# Finding the biaxial strain in the (001) plane at which NbH (I4/mmm) reaches a target density of states near the Fermi level

Question: what biaxial strain in the (001) plane gives NbH (I4/mmm) a density of states near the Fermi level of 0.472 states/eV per atom, within 0.006 states/eV per atom? The runs below use rSCAN as implemented in Quantum ESPRESSO 7.5. All calculations start from structures relaxed with r2SCAN. The settings I can compute are limited to -1.5, -0.75, 0, +0.75 and +1.5 %.

At +1.5 %, the result is 0.360 states/eV per atom. My first run used the setting at one end of the range, and its result came out too low. That leaves only settings on one side, so I ran 0 % next, which gives 0.418 states/eV per atom. Fitting a straight line to the last two runs, I expect the target near -1.40 %. The run at -1.5 %, the nearest option, gives 0.472 states/eV per atom. This meets the target within the tolerance, which ends the search after three runs.

The table below lists every run described above, in the order I made them.

<table>
<tr><th>strain (%)</th><th>DOS within 0.2 eV of the Fermi level (states/eV per atom)</th></tr>
<tr><td>1.5</td><td>0.360</td></tr>
<tr><td>0</td><td>0.418</td></tr>
<tr><td>-1.5</td><td>0.472</td></tr>
</table>